# Setting the lattice parameter a of TiNiSn (half-Heusler) by pressure

This section determines the pressure at which TiNiSn (half-Heusler) has a lattice parameter a of 5.8398 Å, within 0.0060 Å, using PBEsol in CP2K. At present, runs can be set up at 0, 2.5, 5 and 7.5 GPa only.

With the first setting, 0 GPa, the value is 5.9249 Å. It is known that pressure usually shortens the lattice parameters. As the current value is too high, the next setting is 5 GPa, and it gives 5.8561 Å. The last step went the right way but not far enough, so the next run is at 7.5 GPa, further on. It gives 5.8255 Å. Although 5.8398 Å lies between the results for 5 GPa and 7.5 GPa, two neighbouring settings, neither is within the tolerance, and the search stops without a match. The nearer is 7.5 GPa, giving 5.8255 Å. Linear interpolation between them reaches the target at about 6.3 GPa.